Finding a set electron affinity among single layers that contain sulfur

Task: among 10 single layers that contain sulfur, find one with an electron affinity of 4.577 eV, within 0.040 eV. Method: PW91. Program: GPAW. One candidate per run. These calculations start from structures relaxed with another method, PBE.

Table: band gap for each candidate, from earlier calculations.

\begin{tabular}{lr}
\hline
candidate & band gap (eV) \\
\hline
ZrSnS4 & 0.31 \\
TaReS4 & 1.11 \\
Pt3Se4S2 & 1.46 \\
Sb2S3 & 1.20 \\
VReS4 & 1.06 \\
Pt3Se2S4 & 1.57 \\
GeBiSbS4 & 1.01 \\
GaInS2 & 1.80 \\
Nb2InBiSe4S4 & 0.39 \\
PtS2 & 1.73 \\
\hline
\end{tabular}

Guide for the search: in earlier results for single layers that contain sulfur, the electron affinity is mostly smaller where the band gap is larger.

1. The search starts with TaReS4. Result: 4.510 eV.
2. Too low. So the next candidate has a smaller band gap. This is VReS4, at 1.06 eV. Result: 4.550 eV.

This is the crystal we were looking for. No further candidate is needed.